This entry searches 13 crystals that contain lithium for a formation energy of −0.5775 eV/atom within 0.0500 eV/atom. Each candidate is calculated in turn with LDA in SIESTA.

Candidates listed with their known mean atomic mass:

```
candidate	mean atomic mass (u)
LiBi (NiAs type)	107.96
LiSn2As2 (R-3m)	78.84
LiPt8 (I4/mmm)	174.18
LiInBi4Sb4Te14 (P2/m)	134.63
LiCu2F4 (spinel)	30.00
LiSc2Ir (Heusler)	72.27
LiAg3Pt2H4 (C2)	72.47
LiSc2Co (Heusler)	38.95
Li4AsI (I4/mmm)	38.26
LiAgPtH2 (C2/c)	62.38
RbLiSe (P4/nmm)	57.13
LiSc2Rh (Heusler)	49.94
LiZnN (half-Heusler)	28.78
```

Among crystals that contain lithium, a higher mean atomic mass has mostly gone with a higher formation energy in earlier results. The choice of the next candidate relies on this, within crystals that contain lithium only.

The first candidate is LiZnN, with a formation energy of −0.6897 eV/atom. Below target, so a higher mean atomic mass is needed. Li4AsI, at 38.26 u, gives −0.6972 eV/atom. Li4AsI goes against the expected trend and lands further from the target. The mean atomic mass alone does not decide, and the search goes on. The next candidate, LiSc2Rh, has a higher mean atomic mass of 49.94 u and gives −0.5836 eV/atom. The value lies within the tolerance, so this crystal is the answer to the search.